# Reaching a target density in CsAuSe (Cmcm) by varying the biaxial strain in the (001) plane

This study searches for the biaxial strain in the (001) plane that brings the density of CsAuSe (Cmcm) to 6.074 g/cm³, to within 0.009 g/cm³, using r2SCAN calculations in VASP. Only the settings 0, +0.75, +1.5 and +2.25 % were available for the runs.

The first run, at 0 %, gives 6.135 g/cm³. At this point the result is too high. It is known that stretching a crystal usually lowers its density. This points the search toward +1.5 %, where the value is 6.017 g/cm³. A straight line through the last two runs reaches the target at about +0.78 %. The nearest available setting is +0.75 %, which gives 6.077 g/cm³. The result lies within the tolerance, and the search is complete after three runs.

Each run mentioned above appears in the table that follows, in the order in which it was performed.

```
strain (%)  density (g/cm³)
0                     6.135
1.5                   6.017
0.75                  6.077
```